Screening crystals that contain selenium for a target formation energy

Among 14 crystals that contain selenium, the one with a formation energy of −0.33 eV/atom, within 0.05 eV/atom, was sought by calculating one candidate after another with optB88-vdW in CP2K. Each candidate's mean atomic mass, available before the search, appears in the table below.

| candidate | structure | mean atomic mass (u) |
|---|---|---|
| Hg6Te3Se2S | P3m1 | 148 |
| PtPbTeSe | P4/mmm | 152 |
| Cd5TeSe4 | I-4m2 | 101 |
| HfTaSe2S2 | Pm | 97 |
| Pt2TeSe2S | P3m1 | 118 |
| GeSnSeS | Pm | 76 |
| NbW3Se3S5 | P3m1 | 87 |
| Al2GaInSe6 | P-3m1 | 71 |
| WSnTe2Se2 | P-1 | 119 |
| HgSnTeSe | R3m | 131 |
| Hf2TiSe3S3 | P3m1 | 82 |
| Ta3WTe7Se | Pm | 142 |
| Sc4Te5Se | R-3m | 90 |
| Sb3AsSeS2 | Cm | 83 |

For crystals that contain selenium, previous results indicate that the formation energy is mostly higher when the mean atomic mass is higher, and the search made use of this.

The search begins with WSnTe2Se2, which gives a formation energy of −0.15 eV/atom. Being too high, the result leads to Cd5TeSe4, a candidate with a lower mean atomic mass of 101 u. Its calculation gives −0.60 eV/atom. A straight line through the last two results puts the target at a mean atomic mass of about 112 u. Of the candidates left, Pt2TeSe2S comes nearest, at 118 u, and it gives −0.35 eV/atom. The value is close enough to −0.33 eV/atom to identify this crystal as the one sought, after three runs.